Using ABINIT 10.8.3 with PBE, the search determines the thickness of a film with (001) faces at which the work function of ZrC (rock salt) equals 3.2 eV, within a tolerance of 0.1 eV. Runs are possible only at the following settings: 4.7, 7.1, 9.4 and 11.8 Å.

A first calculation at 11.8 Å yields 4.1 eV. With the starting setting at the edge of what is available and its result above the target, the search can only proceed in one direction. It moves to 9.4 Å, where the calculation returns 3.9 eV. The last step moved the value in the right direction but not far enough, so the next run goes further, to 7.1 Å, and gives 3.8 eV. The direction of the last step was right but its size was too small, so 4.7 Å is tried next and gives 3.1 eV. The value is close enough to the target, and the workflow ends the search at this point.